The question addressed is which pressure brings the lattice parameter a of AlBSbP (P3m1) to 3.72 Å, within 0.01 Å. Answers are obtained from r2SCAN calculations carried out in GPAW. Calculations are available only at the following settings: 0, 3, 6, 9 and 12 GPa.

The search begins at 0 GPa, where the result is 3.76 Å.

So far the value is too high. It is known that pressure usually shortens the lattice parameters. The search therefore moves to 3 GPa, and the result is 3.72 Å.

This value satisfies the tolerance, and the search therefore ends.